Task: find the biaxial strain in the (110) plane at which SnO2 (P4_2/mnm) has a density of 6.39 g/cm³ (tolerance 0.02 g/cm³). Method: PBE, in CP2K 2026.2. The admissible settings are -1.2, 0, +1.2 and +2.4 %, and no others.

First run, at 0 %: 6.52 g/cm³.

The value so far is too high. Since stretching a crystal usually lowers its density, the next setting is +1.2 %, on the side this indicates. It gives 6.39 g/cm³. This is within the tolerance, and the search ends.